### Matching a desired minimum direct gap among crystals that contain fluorine

Calculations with HSE06 in VASP, one candidate at a time, are used to find which of 15 crystals that contain fluorine has a minimum direct gap of 5.080 eV, allowing 0.200 eV. The geometry of each crystal came from an earlier relaxation with PBEsol, a method other than the one used for the values here.

What is known beforehand is the mean atomic mass of each crystal, listed in the table below.

| candidate | mean atomic mass (u) |
|---|---|
| RbAsF6 (R-3) | 34 |
| CaHF (half-Heusler) | 20 |
| BaHF (half-Heusler) | 52 |
| Rb2AlAuF6 (Fm-3m) | 51 |
| KBe2BO3F2 (R-3c) | 17 |
| CaF2 (fluorite) | 26 |
| Na2Li3F5 (I4/mmm) | 16 |
| KAsF6 (R-3) | 29 |
| ZnF2 (rutile) | 34 |
| TlHClF (Ima2) | 65 |
| Li2ClF (P4/mmm) | 17 |
| ScF3 (P-3m1) | 25 |
| Mg2ScSe3F (P-6m2) | 50 |
| Na3Li2F5 (I4/mmm) | 18 |
| HfTiN2F2 (P-4m2) | 49 |

In earlier calculations on crystals that contain fluorine, a higher mean atomic mass has mostly been accompanied by a smaller minimum direct gap, which gives the search a sensible direction. The search starts with Li2ClF, which gives 8.070 eV. That is too high, so the next candidate should have a higher mean atomic mass: RbAsF6, with 34 u. It gives 7.691 eV. The value lies above the target. A higher mean atomic mass is needed, and BaHF, with 52 u, gives 5.030 eV. The result sits close enough to the target to settle the matter, and the search ends with this crystal after three runs.